# Search over the pressure for a target density of W (bcc)

Calculations with PBEsol in GPAW are used to find the pressure at which W (bcc) has a density of 19.48 g/cm³, to within 0.02 g/cm³. Calculations are available for 0, 2.5, 5 and 7.5 GPa only.

Starting at 5 GPa, a value of 19.76 g/cm³ is obtained. The result is too high, and pressure raises the density. The next setting is therefore 2.5 GPa, for which 19.62 g/cm³ is obtained.

From the last two runs, a straight line suggests about 0.0 GPa. The closest setting available is 0 GPa, which yields 19.47 g/cm³. This meets the target: at 0 GPa, 19.47 g/cm³ is obtained, after three runs in all.

For reference, the runs are collected below in chronological order.

```
pressure (GPa)  density (g/cm³)
5                         19.76
2.5                       19.62
0                         19.47
```